Search over biaxial strain in the (001) plane for a set mean nearest-neighbour distance of AlGa2As2P (Pm)

The question is which biaxial strain in the (001) plane brings the mean nearest-neighbour distance of AlGa2As2P (Pm) to 2.433 Å, within 0.002 Å. Calculations with SevenNet-0 in SevenNet answer it. The set of possible settings is limited to -2, -1, 0, +1 and +2 %.

The search starts at 0 %. The result is 2.427 Å.

The value so far is too low. It is known that stretching a crystal usually moves its atoms apart. This points to +1 %. The run there gave 2.437 Å. No available setting hits 2.433 Å within the tolerance. The target lies between the results for 0 % and +1 %. The closest is +1 %, with 2.437 Å. Interpolating linearly between 0 % and +1 % gives about +0.6 %.